**Finding the share of Se replaced by S that gives Sn3PbSe4 (Pm-3m) its target volume per atom**

We want the share of Se replaced by S at which the volume per atom of Sn3PbSe4 (Pm-3m) comes to 25.560 Å³, give or take 0.100 Å³, and we are finding it with PBEsol in the unnamed plane-wave code. Runs are only possible at 0, 25, 50, 75 and 100 %.

We started at 25 % and got 26.160 Å³. That is too high, and one run doesn't tell us which way to go, so we tried 75 % next. It gives 24.882 Å³. From the last two points, a straight line hits the target at roughly 48 %. The closest setting on offer is 50 %, with a result of 25.534 Å³. We are now within the tolerance of the target, so no further runs are needed. In total the search took three runs.

Below is the complete list of runs, kept in the order they were made.

```
share replaced (%)  volume per atom (Å³)
25                                26.160
75                                24.882
50                                25.534
```